Problem: find a crystal among 10 films with (100) faces with an ionisation energy of 6.11 eV, within 0.10 eV. Method: calculate the ionisation energy with r2SCAN+D3(BJ) in VASP 6.6.1, candidate by candidate. These calculations use structures that had already been relaxed with r2SCAN. We begin from earlier calculations, which give the following band gap for the candidates.

```
candidate	crystal structure	film	band gap (eV)
AlInP2(100)	P-4m2	18.0 Å	1.38
Al2GaSb2As(100)	Imm2	8.6 Å	1.17
Zn3TeSeS(100)	Imm2	8.1 Å	2.01
NaAlSi(100)	P4/nmm	12.3 Å	0.17
CdHgS2(100)	Pca2_1	10.8 Å	1.45
Cd3Se2S(100)	I-4m2	8.6 Å	1.83
SiO2(100)	C222_1	13.0 Å	2.62
In2O3(100)	C2/m	11.6 Å	1.24
NaZnSb(100)	P4/nmm	11.0 Å	0.21
Al2InSb3(100)	Imm2	8.9 Å	1.07
```

In films with (100) faces, as earlier results show, the ionisation energy is mostly higher where the band gap is larger. This points to which candidate to take. The search starts with Al2GaSb2As(100), which gives 5.19 eV. Since the value is too low, we choose Cd3Se2S(100), whose band gap is larger, at 1.83 eV. Its result is 6.04 eV. This crystal meets the target of 6.11 eV within the tolerance, so it is the one we wanted.